Finding the biaxial strain in the (001) plane that gives LaRh2As2 (P4/nmm) a desired volume per atom

To find out which biaxial strain in the (001) plane gives LaRh2As2 (P4/nmm) a volume per atom of 18.38 Å³, within 0.02 Å³, we carry out a series of PET-OMAD-S calculations in UPET. Calculations are available only at the following settings: -1.5, -0.75, 0, +0.75 and +1.5 %.

At 0 %, the first run gives 18.27 Å³. With the result too low, we can rely on a simple physical fact: stretching a crystal usually gives it more volume. The setting that this suggests next is +0.75 %, and it gives 18.38 Å³. This is within the tolerance, so the search ends here after two runs.